In this example, the question is at which share of Mg replaced by Zn the shear modulus of MgO (rock salt) reaches 111.0 GPa, within 3.0 GPa. To answer it, we run calculations with PBEsol in VASP. In this tutorial, the only settings we can run are 0, 25, 50, 75 and 100 %.

At 100 %, the first run comes out at 69.5 GPa. At this point the search has one direction open: the first run used an end setting and its value was too low. So 50 % is next, and it gives 96.4 GPa. A straight line through the last two runs reaches the target at about 23 %. The nearest available setting is 25 %, which gives 111.5 GPa. Since this lies within the tolerance, no further runs are needed.